Which share of I replaced by Br gives BiSbI6 (single layer) a band gap of 2.347 eV, allowing 0.005 eV? The answer comes from calculations with PBE, run in SIESTA. Runs can only be done at 0, 16.7, 50, 83.3 and 100 %. Nothing in between is available.

Starting at 83.3 %, the calculation returns 2.487 eV.

This is too high, and a single run does not show which way to go. A second run at 16.7 % gives 2.349 eV.

This lies within the tolerance, and the search ends.